### Share of As replaced by P and the lattice parameter b of As2Te3 (R-3m)

At which share of As replaced by P does the lattice parameter b of As2Te3 (R-3m) reach 4.0092 Å, within 0.0070 Å? This is answered by calculations with r2SCAN+D3(BJ) in the unnamed code. Runs can be carried out at 0, 25, 50, 75 and 100 %, and at no other setting.

At 100 %, the starting point, the result is 3.9018 Å. Since the first run sat at the end of the available range and fell short of the target, the remaining candidates all lie on one side. 50 % is taken next and yields 3.9740 Å. A linear estimate gives about 26 %. The next run uses the nearest available setting, 25 %, and yields 4.0046 Å. This is within the tolerance, so the search ends.